**Selecting from crystals of space group P4/mmm a crystal with a chosen mean nearest-neighbour distance**

Calculations with PET-OMat-S in UPET are used to find which of 12 crystals of space group P4/mmm has a mean nearest-neighbour distance of 2.7310 Å, within 0.0200 Å. They are made for one candidate at a time.

For every candidate the mean atomic mass is already known, and the table below lists it.

| candidate | mean atomic mass (u) |
|---|---|
| TaRu3Si2 | 90.05 |
| Al6CoPtIr4 | 98.73 |
| InNi2Au | 107.29 |
| BaTi2PbO6 | 53.63 |
| Ti3NbMo4 | 77.54 |
| CaSn2PbO6 | 58.07 |
| MnRu3 | 89.54 |
| NbMoGe4 | 79.90 |
| FeCo7 | 58.55 |
| Y2CoAg | 86.15 |
| MnFeNi4Pd2 | 69.80 |
| Ta2VMoSi8 | 61.12 |

In earlier results for crystals of space group P4/mmm, the crystals whose mean atomic mass is higher mostly have a mean nearest-neighbour distance that is larger. This trend guides the choice.

The search starts with Al6CoPtIr4. Its mean nearest-neighbour distance is 2.5881 Å. Too low. Following the rule of thumb, we choose InNi2Au, whose mean atomic mass of 107.29 u is higher, and find 2.7119 Å. This crystal is therefore the one we were looking for.